# Search among crystals of space group I4/mmm that contain oxygen for a given density

Among 9 crystals of space group I4/mmm that contain oxygen, which one reaches a density of 7.09 g/cm³ within 0.20 g/cm³? SevenNet-l3i5 calculations in SevenNet test one candidate at a time.

The mean atomic mass of each candidate is already known:

```
candidate      mean atomic mass (u)
Zr2N2O                        45.29
Hf2N2O                        80.20
Sr3Ti2O7                      39.22
TaNbAl2Pb4O12                 67.43
NaCuO                         34.18
La2MgO4                       52.30
Bi2TeO2                      115.51
Ti2N2O                        27.95
Ca5S4O                        34.46
```

Among crystals of space group I4/mmm that contain oxygen, a higher mean atomic mass has mostly gone with a higher density in earlier results, and the search uses this as a guide. For the first candidate, Ti2N2O, the density comes out as 3.23 g/cm³. The value is too low. With a higher mean atomic mass of 67.43 u, TaNbAl2Pb4O12 is next and gives 8.86 g/cm³. A straight line through the two latest results gives about 55.02 u for the mean atomic mass. The nearest candidate left, La2MgO4 at 52.30 u, gives 6.29 g/cm³. No untried candidate has a mean atomic mass between 52.30 u and 67.43 u, the range in which the results and the search rule place the wanted crystal. The search therefore stops without a find. Of the crystals computed, La2MgO4 came closest, at 6.29 g/cm³.